### Which of the crystals that contain lead has the wanted formation energy

Which of 8 crystals that contain lead has a formation energy of -1.85 eV/atom, within 0.10 eV/atom? The formation energy is calculated for one candidate at a time, with PBE in CP2K 2026.2.

Earlier calculations give the volume per atom of each candidate. The table lists them.

| candidate | volume per atom (Å³) |
|---|---|
| Cd2PbSe3 (P-3m1) | 25.8 |
| CaTi2PbO6 (P4/mmm) | 12.2 |
| Ge2SnPb (R3m) | 31.9 |
| Si2Ge2PbC (Cm) | 20.1 |
| Zn2Pb (cubic Laves) | 21.3 |
| Sr5Pb3 (I4/mmm) | 38.9 |
| BaTi2PbO6 (I4mm) | 14.0 |
| Ta2Pb4O9 (P-3m1) | 16.2 |

We choose by volume per atom. For crystals that contain lead, a larger volume per atom has mostly gone with a higher formation energy.

The calculation for Sr5Pb3 comes first. It gives a formation energy of -0.33 eV/atom.

This is too high, so we need a smaller volume per atom. Cd2PbSe3 has 25.8 Å³. Its result is -0.52 eV/atom.

That is too high. So a crystal with a smaller volume per atom is next: Ta2Pb4O9, with 16.2 Å³. It gives -1.88 eV/atom.

This crystal fits. The search stops here.